## Finding the right pressure for a target minimum direct gap in AlIn3As3P (Pm)

At which pressure does the minimum direct gap of AlIn3As3P (Pm) come to 1.280 eV, within 0.030 eV? I tried to answer this with HSE06+D3(BJ) calculations in VASP 6.6.1. The atomic positions and cells had been relaxed with PBE before I ran these calculations. The settings available to me were limited to 0, 1.5, 3, 4.5 and 6 GPa.

I started at 0 GPa and got 0.985 eV.

Because I had started at an extreme setting and fallen short, there was only one direction left to go. I moved to 3 GPa and obtained 1.283 eV.

This falls within the tolerance, and I stopped there.